The question is which biaxial strain in the (001) plane brings the in-plane stress of NaCl (rock salt) to 0.630 GPa, within 0.100 GPa. Runs with PBE in VASP are used to find it. The calculations are available only at the following settings: -2.4, -1.2, +1.2 and +2.4 %.

The initial setting is +2.4 %. It gives 1.121 GPa. The value obtained so far was too high. It is known that more stretching needs more tensile stress. The next run therefore used −1.2 %, on the side this points to. It gave −0.722 GPa. A linear estimate puts the target at roughly +1.4 %. The nearest setting, +1.2 %, gives 0.612 GPa. With this result, the target of 0.630 GPa is met within the tolerance. The search is complete.